**Screening crystals of two elements for a target longitudinal speed of sound**

Task: find which of 11 crystals of two elements has a longitudinal speed of sound of 6.267 km/s, within 0.100 km/s. Longitudinal speed of sound calculated one candidate at a time with r2SCAN in the unnamed plane-wave code. Table of candidates with mean atomic mass, known in advance:

| candidate | structure | mean atomic mass (u) |
|---|---|---|
| Nb3W | P4/mmm | 115.64 |
| InN | wurtzite | 64.41 |
| RuSi | P2_13 | 64.58 |
| Nb3S4 | P6_3/m | 58.14 |
| CoSi2 | I4/mmm | 38.37 |
| TaC | zinc blende | 96.48 |
| Al2Se3 | Immm | 58.18 |
| HfBe5 | P6/mmm | 37.26 |
| ZrN | NiAs type | 52.62 |
| VAu3 | P4/mmm | 160.46 |
| Mg2Ge | antifluorite | 40.41 |

The choice of candidates relies on earlier results for crystals of two elements, in which a higher mean atomic mass has mostly come with a lower longitudinal speed of sound.

First candidate: Al2Se3. Longitudinal speed of sound: 5.098 km/s. Below target, so lower mean atomic mass next: HfBe5, mean atomic mass 37.26 u, gives 7.096 km/s. A line through the last two points gives mean atomic mass near 45.94 u. Mg2Ge, at 40.41 u, is nearest. Result 6.249 km/s. This is the crystal sought. Search closed.